# Screening crystals that contain lithium for a target formation energy

We looked for a crystal with a formation energy of −2.72 eV/atom, give or take 0.09 eV/atom, among 11 crystals that contain lithium. Candidates were calculated one by one with PBEsol in VASP 6.6.1. Earlier calculations give the volume per atom of each candidate, listed below.

```
candidate   structure  volume per atom (Å³)
LiBr         wurtzite                24.505
LiSnNO         Pca2_1                12.945
Li3TlSe2         Cmme                30.916
Li2CuPb         F-43m                16.036
Li2TaVO6           R3                 9.923
Li2InAg         F-43m                17.026
K2Li2AsBr         R3m                32.605
LiSc2NbO6          Pm                13.528
LiGaS2           R-3m                16.120
Li2MnF6         P-31m                 9.716
Li2GaInTe4        I-4                30.884
```

The choice is guided by earlier results for crystals that contain lithium, where the formation energy is mostly higher when the volume per atom is larger.

Starting with LiGaS2, we get −0.93 eV/atom. The result is above the target, so the next candidate should have a smaller volume per atom. Li2MnF6, with 9.716 Å³, comes out at −2.66 eV/atom. This is the crystal the search was after, found after two runs.